## Finding a crystal with a chosen elastic constant C12 among crystals of the CsCl type

Among 8 crystals of the CsCl type, a crystal is sought whose elastic constant C12 is 71.2 GPa, within 2.0 GPa. Each candidate is calculated in turn with optB88-vdW, using CP2K.

The mean nearest-neighbour distance of every candidate is known from previous calculations and is tabulated as follows.

| candidate | mean nearest-neighbour distance (Å) |
|---|---|
| HfZn | 2.8607 |
| InAu | 3.0465 |
| ScAg | 2.9728 |
| ZnNi | 2.5068 |
| YAg | 3.1472 |
| InNi | 2.7396 |
| YAl | 3.1234 |
| LaAg | 3.3252 |

The choice is guided by earlier results for crystals of the CsCl type: in these, a larger mean nearest-neighbour distance mostly accompanies a lower elastic constant C12.

The calculation for YAl, the first candidate, gives an elastic constant C12 of 55.6 GPa. Since the result is too low, InAu is chosen next for its smaller mean nearest-neighbour distance of 3.0465 Å. The result is 63.1 GPa. By a linear estimate from the last two results, the target corresponds to a mean nearest-neighbour distance of about 2.9634 Å. The nearest remaining candidate is ScAg, at 2.9728 Å. It gives 70.4 GPa. This crystal fulfils the requirement. No further candidates are examined.